Calculations with r2SCAN in VASP 6.6.1 are used to establish the share of Si replaced by Ge that gives Si (I4/mmm) a bulk modulus of 71 GPa, to within 1 GPa. Runs are limited to the following settings: 0, 37.5, 62.5, 87.5 and 100 %.

Starting at 37.5 %, the calculation yields 80 GPa. As the result is too high and a single run does not indicate the direction, a second calculation is performed at 62.5 %, yielding 74 GPa.

The last step went in the right direction but not far enough, so 87.5 % is tried next. It gives 69 GPa. The results for 62.5 % and 87.5 %, two adjacent settings, bracket the target of 71 GPa, yet neither lies within the tolerance, so no setting can be given. Of the two, 87.5 % comes closest, with 69 GPa. The target is reached at about 78 % when a straight line is drawn between the two results.